We search for the share of Zn replaced by Cd at which the mean nearest-neighbour distance of MgZn3O4 (Amm2) equals 2.07 Å within 0.01 Å, using SCAN in VASP. Runs can only be done at 0, 33.3, 66.7 and 100 %. Nothing in between is available.

A first run at 66.7 % gives a value of 2.01 Å. The value is below the target. To find the direction, a second run is made at 100 %, giving 2.07 Å. This meets the target: at 100 %, the value is 2.07 Å.